To see at which pressure YHF (half-Heusler) attains a density of 4.95 g/cm³, within 0.03 g/cm³, we run a sequence of calculations with PBE in GPAW 26.7.0. The calculations are limited to a fixed set of settings, namely 0, 4, 8 and 12 GPa, and no values in between are available.

Starting at 0 GPa, we find 4.57 g/cm³. The value so far is too low. Since pressure raises the density, the next setting should lie on the side this indicates, and so we take 4 GPa, which gives 4.76 g/cm³. The straight line through the two most recent results crosses the target close to 8.0 GPa. So we run at 8 GPa, the nearest setting, and get 4.93 g/cm³. This is within the tolerance, and the search is complete after three runs.